Which of 12 crystals of space group I4mm that contain copper has an elastic constant C13 of 111 GPa, within 5 GPa? The elastic constant C13 is calculated with PBEsol in the unnamed plane-wave code, one candidate at a time. For each candidate the formation energy is already known from earlier calculations:

| candidate | formation energy (eV/atom) |
|---|---|
| NiCuSn | -0.05 |
| TiAlCu | -0.30 |
| AlNiCu | -0.35 |
| BaGa3Cu | -0.38 |
| ZrTaCu | 0.03 |
| InNiCu | -0.01 |
| AlCoCu | -0.22 |
| KNa2CuO2 | -1.11 |
| AlCuRu | -0.16 |
| ZrHfCu | -0.15 |
| BaAl3Cu | -0.23 |
| BaCuSn3 | -0.46 |

The choice is guided by earlier results for crystals of space group I4mm that contain copper, in which a higher formation energy mostly comes with a higher elastic constant C13.

The first candidate is AlCuRu, with an elastic constant C13 of 171 GPa. The result is above the target. We therefore turn to a crystal with a lower formation energy, namely BaCuSn3 (-0.46 eV/atom), and obtain 36 GPa. The linear estimate from the last two results is a formation energy of about -0.29 eV/atom. Of the crystals left, TiAlCu, at -0.30 eV/atom, is nearest, and it gives 111 GPa. Since this result lies within the tolerance, this crystal is the one sought.